This search uses PBE in GPAW to find out at which pressure the density of CaGa2 (P6_3/mmc) comes to 4.62 g/cm³, within 0.01 g/cm³. For this, the options are 0, 0.5, 1 and 2 GPa, with nothing outside that list.

The search opens with a run at 2 GPa. The result is 4.75 g/cm³. The current value is too high. It is known that pressure raises the density, so 1 GPa is the sensible next setting. It gives 4.66 g/cm³. A linear estimate from the last two runs points to about 0.56 GPa. The closest setting we can use is 0.5 GPa, and it gives 4.62 g/cm³. This is close enough to 4.62 g/cm³, and the search ends.